One by one, 13 crystals that contain sodium are calculated with r2SCAN+D3(BJ)-ATM in the unnamed plane-wave code, with the goal of finding a band gap of 3.12 eV within 0.20 eV. As a starting point, the following table gives the formation energy of each candidate, taken from earlier calculations.

```
candidate   structure  formation energy (eV/atom)
NaLaZr2O6       Fm-3m                       −3.36
Na2LiCuSe2      P-6m2                       −1.02
NaMgBO3          C2/c                       −2.65
NaMgGaO3         C2/c                       −2.12
NaAlTe2          Amm2                       −0.56
NaMoSO            R3m                       −1.29
Na3CuI4          R-3m                       −1.26
Na2LiCuTe2      P-6m2                       −0.85
NaYO2            R-3m                       −3.09
NaY2CuS4         Cmcm                       −1.96
Na3AuI4          R-3m                       −1.22
NaLi3H4         Pm-3m                       −0.40
NaLaZr2O6        Amm2                       −3.46
```

Earlier results give a useful pointer here: among crystals that contain sodium, those with a higher formation energy tend, in most cases, to have a smaller band gap.

A first calculation on NaY2CuS4 yields 1.15 eV.

Since the value is too low, we move to a crystal with a lower formation energy, namely NaLaZr2O6 (Fm-3m) at −3.36 eV/atom. Its result is 3.11 eV.

The search thus ends with this crystal, which matches the target of 3.12 eV within the tolerance. In total it took two runs.